The task is to find the biaxial strain in the (0001) plane at which the density of CuPt (R-3m) reaches 15.438 g/cm³, within 0.007 g/cm³. MEAM calculations in LAMMPS provide the answer. We can run calculations only at -0.5, 0, +0.5 and +1 %.

We start at 0 % and obtain 15.541 g/cm³.

The current result is too high, and stretching a crystal usually lowers its density. The search therefore tries +0.5 % next and obtains 15.491 g/cm³.

A linear estimate from the last two results points to roughly +1.03 %, so the next run goes to +1 %, the closest available setting, and returns 15.442 g/cm³.

This is close enough to 15.438 g/cm³ to meet the tolerance, so no further runs follow.